Among 16 crystals of space group Cm, the workflow seeks one with a longitudinal speed of sound within 0.1 km/s of 6.7 km/s, calculating the longitudinal speed of sound with PET-OMat-S in UPET for one candidate at a time. The volume per atom of every candidate is known from earlier calculations and is listed below.

\begin{tabular}{lr}
\hline
candidate & volume per atom (Å³) \\
\hline
Sc2AlBP4 & 19.3 \\
AlGa3Au2P6 & 20.9 \\
CrW2MoC4 & 10.0 \\
Si7Ge3C2 & 17.3 \\
Si7Ge3SnC & 20.3 \\
SiGe3Sn2 & 27.2 \\
Zr7HfC3N5 & 12.4 \\
Zr3Hf2MoN6 & 11.6 \\
Hf2TaNb2CN4 & 11.4 \\
Hf5P2CN2 & 14.5 \\
Mg3Zn3Se5S & 24.6 \\
Zn4CdTe2Se2S & 26.4 \\
Zr3Hf2TiN4 & 13.9 \\
GaIn4Sb3As2 & 32.3 \\
WMoN3F3 & 16.1 \\
Al2GaAsP2 & 21.8 \\
\hline
\end{tabular}

Within crystals of space group Cm, candidates with a larger volume per atom have mostly shown a lower longitudinal speed of sound in earlier results, which directs the selection.

CrW2MoC4 comes first and gives 7.5 km/s. The result lies above the target, so the search moves to a larger volume per atom. Zr3Hf2TiN4, at 13.9 Å³, gives 5.6 km/s. A straight line through the last two results puts the target at a volume per atom of about 11.6 Å³. Of the remaining candidates, Zr3Hf2MoN6 comes nearest (11.6 Å³) and gives 6.7 km/s. This crystal is the match, found after three runs.